Calculations with MACE 0.3.16, using MACE-MPA-0, are performed candidate by candidate in order to find which of 11 crystals of space group I4_1/a has a shear modulus of 64 GPa, within 2 GPa.

Earlier calculations give the mean nearest-neighbour distance of each candidate, as listed in the table below.

```
candidate  mean nearest-neighbour distance (Å)
In4Au                                    2.907
NbAlO4                                   1.837
CeAsO4                                   1.858
ZrCo2H4                                  1.705
ZrNb2H4                                  1.991
ScAsO4                                   1.811
Au2PbO4                                  2.122
K2Si2O5                                  1.837
SrWS4                                    2.358
BaTeO4                                   2.010
NbO2                                     1.983
```

In earlier results for crystals of space group I4_1/a, the mean nearest-neighbour distances and shear moduli have mostly moved in opposite directions, a larger mean nearest-neighbour distance usually meaning a lower shear modulus. The selection follows this pattern.

First in line is K2Si2O5, with a calculated shear modulus of 26 GPa. As the result falls short of the target, the next candidate should have a smaller mean nearest-neighbour distance. ZrCo2H4, with 1.705 Å, yields 65 GPa. The target of 64 GPa is matched to within the tolerance, and the search among the crystals stops here.